Using SIESTA and PBE, we sought the biaxial strain in the (0001) plane at which the minimum direct gap of Mg2PBr (P3m1) comes to 1.886 eV, with a tolerance of 0.020 eV. No setting other than -3.6, -2.4, -1.2 and 0 % can be run.

The first run, at -2.4 %, gives 1.780 eV. Since the value is too low and one run leaves the direction open, we test -3.6 % and get 1.637 eV. From a straight line through the last two runs, the estimate is -1.5 %. The run at -1.2 %, nearest to it, gives 1.891 eV. That is within tolerance, so no further run is needed. The search took three runs.